# The volume per atom of TiMoS4 (P-6m2) as a function of biaxial strain in the (0001) plane

Using r2SCAN+D3(BJ) in GPAW, I searched for the biaxial strain in the (0001) plane that brings the volume per atom of TiMoS4 (P-6m2) to 19.018 Å³, within 0.040 Å³. The available settings are -1, 0, +1 and +2 %. No runs are possible between or beyond these values.

I started at 0 %, which gave 18.414 Å³. The value so far is too low. Since stretching a crystal usually gives it more volume, I moved to +1 %, which gave 18.712 Å³. Following a straight line through the last two runs leads to about +2.0 %. The nearest available setting, +2 %, gave 19.011 Å³. Since this lies within the tolerance, no further runs were needed. The search took three runs in total.